Goal: among 10 crystals that contain sulfur, one with a Debye temperature of 269 K, within 10 K. Candidates run one by one with PET-OMat-S in UPET. Each candidate already has a calculated volume per atom, listed below.

```
candidate,structure,volume per atom (Å³)
Zn6Te3Se2S,Pm,25.8
ZnBeTeS,Cm,21.2
CdSn3S4,Pm-3m,24.0
Cd3SeS2,I-4m2,27.4
NaGaHg2Se3S,Cm,28.3
NaFeS2O8,C2/m,13.1
MgAu2SiS4,Pmn2_1,23.4
MnZnS2,Cm,21.2
Mg3Cd2TeS4,R3m,26.1
ZrSiS,P4/nmm,17.1
```

Among crystals that contain sulfur, a larger volume per atom has mostly gone with a lower Debye temperature in earlier results. The choice follows this. Zn6Te3Se2S first: 245 K. The value lies below the target, and a candidate with a smaller volume per atom is taken: CdSn3S4 (24.0 Å³), which gives 263 K. This crystal meets the target of 269 K within tolerance. Search ends.